The aim is to identify which of 9 crystals that contain aluminium has a density of states near the Fermi level of 0.57 states/eV per atom, within 0.02 states/eV per atom. The density of states near the Fermi level is calculated for one candidate at a time with LDA (VWN) in FLEUR. These calculations start from structures relaxed with a different method, r2SCAN.

The mean atomic mass is known for all candidates, as shown in the table.

```
candidate,mean atomic mass (u)
AlGaCo2 (Heusler),54
Hf2Al3Rh (R-3m),90
Al4Ni3Pt (P4/mmm),60
ZrAl3 (I4/mmm),43
Ta3Al2C5 (C2/m),66
Al2Ni (C2/m),38
AlRuBi2O6 (R-3),64
TaNb2AlW4 (P4/mmm),141
Al2Ir (antifluorite),82
```

The choice of candidates is guided by earlier results for crystals that contain aluminium, in which a higher mean atomic mass mostly goes with a higher density of states near the Fermi level.

Starting with TaNb2AlW4, a value of 0.87 states/eV per atom was obtained.

As the last result is too high, Hf2Al3Rh, with a lower mean atomic mass (90 u), was calculated next and gave 0.82 states/eV per atom.

To bring the value down, the search moved to a lower mean atomic mass: AlGaCo2, with 54 u, gave 0.60 states/eV per atom.

Joining the last two results by a straight line, the target corresponds to a mean atomic mass of approximately 49 u. The calculation for ZrAl3, the nearest remaining candidate at 43 u, gave 0.27 states/eV per atom.

After four runs, the search was concluded. According to the guiding rule and the values computed so far, a suitable crystal would be expected to have a mean atomic mass in the range from 43 u to 54 u. None of the remaining candidates lies in this range. Of the crystals examined, AlGaCo2 came closest, with 0.60 states/eV per atom.